## Which biaxial strain in the (111) plane gives BaTaO3 (cubic perovskite) the wanted strain normal to the plane

I looked for the biaxial strain in the (111) plane that brings the strain normal to the plane of BaTaO3 (cubic perovskite) to 1.5 %, within 0.2 %, using rev-vdW-DF2 in CP2K and trying one setting after another. Bear in mind that the calculations can be set up at -2, -1, +1 and +2 % and at no other settings.

The first run, at -1 %, gave 0.9 %.

Since the value was too low and a crystal that is stretched in a plane usually gets thinner across it, the sensible next step was -2 %. It gave 1.8 %. No setting reached the target in the end. -2 % and -1 % are neighbours among the available settings, and 1.5 % lies between their results, yet neither result falls within the tolerance. The closer of the two is -2 %, with 1.8 %, and a straight line between them reaches the target at about -1.7 %.